# Looking through crystals that contain indium for a set band gap

Here are 11 crystals that contain indium. We want one whose band gap comes to 1.0 eV, within 0.1 eV. Candidates are calculated one after another with HSE06 in VASP 6.6.1. Before these calculations, the structures had already been relaxed with PBEsol. For every candidate, the mean atomic mass is already known:

<table>
<tr><th>candidate</th><th>mean atomic mass (u)</th></tr>
<tr><td>VInCd2O6 (C2/m)</td><td>48.66</td></tr>
<tr><td>Na3ScIn2S6 (C2/m)</td><td>44.66</td></tr>
<tr><td>AlInHgTe4 (I-4)</td><td>121.83</td></tr>
<tr><td>GaInP2 (R3m)</td><td>61.62</td></tr>
<tr><td>GaInSbP (R3m)</td><td>84.32</td></tr>
<tr><td>LiInSn2O6 (Pmm2)</td><td>45.52</td></tr>
<tr><td>Ga3InAs3P (Amm2)</td><td>72.47</td></tr>
<tr><td>ScInBi2O6 (R-3)</td><td>67.37</td></tr>
<tr><td>GaIn3As4 (P3m1)</td><td>89.23</td></tr>
<tr><td>In3BiO6 (R3)</td><td>64.94</td></tr>
<tr><td>YInN2 (P-3m1)</td><td>57.94</td></tr>
</table>

Past calculations on crystals that contain indium point to a trend. A higher mean atomic mass mostly comes with a smaller band gap. This guides the choice of candidates. The first calculation is for Na3ScIn2S6. It yields 2.9 eV. That is too high, so the next candidate should have a higher mean atomic mass. The choice is GaInSbP, whose mean atomic mass is 84.32 u. It gives 0.8 eV. The last two results define a straight line. It reaches the target at a mean atomic mass of roughly 80.54 u. Ga3InAs3P, at 72.47 u, is the nearest candidate left, and it gives 1.0 eV. That makes this crystal the answer. It took three runs to find it.